# Adjustment of the pressure for a chosen mean nearest-neighbour distance of MgGeO3 (R-3)

I searched for the pressure at which the calculated mean nearest-neighbour distance of MgGeO3 (R-3) equals 1.8646 Å within 0.0007 Å. All runs used rigid-ion Morse in LAMMPS. Only a fixed set of settings could be run, namely 0, 1.5, 3 and 6 GPa.

I began at 0 GPa, which gave 1.8793 Å.
It is known that pressure usually brings the atoms closer together. Because the current value was too high, this pointed to 3 GPa as the next setting, and the run there gave 1.8718 Å.
From a straight line through the previous two runs, I estimated about 5.9 GPa. The nearest setting available was 6 GPa, where the value came out as 1.8649 Å.
This falls within the tolerance, and the search was complete.